At which pressure does the effective hole mass of Al2SeS (R3m) come to 0.493 mₑ, within 0.007 mₑ? Calculations with r2SCAN+rVV10 in VASP 6.6.1 answer this. At present, the runs are limited to 0, 1.5, 3 and 4.5 GPa.

A first calculation at 0 GPa yields 0.582 mₑ. Starting from an end of the range produced a value that was too high, so all remaining candidates lie on one side. Next in line is 3 GPa, with a result of 0.461 mₑ. Results at 0 GPa and 3 GPa lie on either side of the target, so 1.5 GPa, lying between them, is next. It gives 0.498 mₑ. With the target of 0.493 mₑ met within the tolerance, the search ends. By interpolation, the setting for exactly 0.493 mₑ is about 1.70 GPa.